### Matching a target lattice parameter c in ZnBe2CdTe4 (Cm) by varying the share of Te replaced by Se

The share of Te replaced by Se is sought at which the lattice parameter c of ZnBe2CdTe4 (Cm) reaches 7.1401 Å, within 0.0300 Å. This is answered by calculations with PET-OMat-S in UPET 0.3.1. No settings other than 0, 25, 50, 75 and 100 % can be used for the runs.

A first run at 0 % gives 7.4539 Å. Too high a value was returned by the first run. That run had been made at an extreme setting. For this reason the remaining candidates all lie on one side, and 50 % is taken next. The result is 7.1265 Å. The target of 7.1401 Å is therefore reached within the tolerance. The search stops here. Interpolated between runs, the exact value 7.1401 Å would lie at about 47.9 %.